Calculations with r2SCAN+D3(BJ) in VASP, carried out for one candidate at a time, are used to find which of 17 point defects in crystals that contain selenium has a change in volume per atom of 0.9 % within 0.1 %. The table below lists the distance to the site's neighbours of each candidate, taken from earlier calculations.

\begin{tabular}{lrrr}
\hline
candidate & crystal structure & defect & mean distance to neighbours (Å) \\
\hline
Nb2W2Se7S & Pm & 7.14\% Sb & 2.90 \\
PtSnSe2S2 & Pm & Bi-doped, cell of 24 atoms & 2.91 \\
Hf2SeS3 & P3m1 & In-doped, cell of 24 atoms & 2.61 \\
Mo4Se5S3 & Cm & 20\% P & 2.39 \\
TaWSe2S2 & P-6m2 & Sb-doped, cell of 24 atoms & 2.78 \\
HfTiTe2Se2 & Pm & Cl-doped, cell of 24 atoms & 2.64 \\
ZrTiSe2S2 & P3m1 & Br-doped, cell of 24 atoms & 2.71 \\
ZrHf2SeS5 & P3m1 & Cl-doped, cell of 36 atoms & 2.64 \\
WMoTeSe3 & P3m1 & In-doped, cell of 24 atoms & 2.80 \\
PtTeSe & C2/m & 8.33\% In & 2.72 \\
SiSe2 & P2\_1/c & 3.12\% Cl & 2.60 \\
NbW2MoSe8 & P-6m2 & 25\% Bi & 2.89 \\
NbMoSe2S2 & P3m1 & I-doped, cell of 24 atoms & 2.82 \\
Al8Se7S & Pm & Sb-doped, cell of 32 atoms & 2.62 \\
Ga4TeSe2S & P3m1 & As-doped, cell of 32 atoms & 2.42 \\
GaIn2SeS3 & P3m1 & Cd-doped, cell of 28 atoms & 2.70 \\
Zr2TeSe2S & P3m1 & Bi-doped, cell of 36 atoms & 2.98 \\
\hline
\end{tabular}

In earlier work on point defects in crystals that contain selenium, crystals with a larger distance to the site's neighbours were mostly found to have a larger change in volume per atom. The search uses this tendency to select candidates.

The search begins with Mo4Se5S3 with 20% P, whose change in volume per atom comes out as −2.3 %. This is too low, so a crystal with a larger distance to the site's neighbours is taken next: PtTeSe with 8.33% In, whose distance to the site's neighbours is 2.72 Å. It gives 1.8 %. A result above the target calls for a crystal with a smaller distance to the site's neighbours. The next candidate, Sb-doped Al8Se7S (2.62 Å), gives 1.0 %. This crystal thus meets the target of 0.9 % within the tolerance and ends the search after three runs.